Target: a Young's modulus of 148 GPa (within 9 GPa) among 10 crystals that contain titanium. Candidates are calculated one at a time with PET-MAD-S 1.6 using UPET.

Earlier calculations give the formation energy of each candidate, listed below.

| candidate | formation energy (eV/atom) |
|---|---|
| TiAs (rock salt) | -0.985 |
| ZrHfTi6N8 (P2/m) | -1.954 |
| Ti3Cu (Pm-3n) | -0.022 |
| ZrTi3Si4 (Pm) | -0.826 |
| Ti3Al2W3C4 (P-3m1) | -0.532 |
| HfTiCN (Cm) | -1.556 |
| TiMo2 (I4/mmm) | -0.180 |
| TiNb3WC5 (R3m) | -0.600 |
| TiV3Rh12 (Im-3m) | -0.489 |
| Zr2TiNbN4 (P-6m2) | -1.775 |

Within crystals that contain titanium, earlier data link a higher formation energy with a lower Young's modulus in most cases. This guides the choice, and the rule is not applied beyond crystals that contain titanium. The first candidate is TiNb3WC5, with a Young's modulus of 378 GPa. The result exceeds the target. Next is Ti3Cu, whose formation energy is higher at -0.022 eV/atom, and it gives 151 GPa. Ti3Cu meets the target with 151 GPa, after two runs.